A crystal with the wanted effective electron mass among single layers

Which of these 8 single layers has an effective electron mass of 1.678 mₑ, within 0.050 mₑ? The effective electron mass is calculated with LDA (VWN) in FLEUR MaX-R8.1, one candidate at a time. The structures used here come from an earlier relaxation with r2SCAN+D3(BJ). The table below lists the minimum direct gap of each candidate, as found in earlier calculations.

```
candidate  minimum direct gap (eV)
Bi2Te2S                       1.13
ZrS2                          1.58
InTe                          1.49
MgI2                          3.89
WMoSe2S2                      1.51
YCl3                          4.83
Bi2Te3                        1.17
PtO2                          2.12
```

In earlier results for single layers, the ones with a larger minimum direct gap have mostly had a larger effective electron mass too. We use this to pick the next candidate.

We start with ZrS2, which gives 0.492 mₑ. Too low. We move to a larger minimum direct gap and try YCl3 (4.83 eV), which gives 1.656 mₑ. This crystal is the one we were after, and the search ends.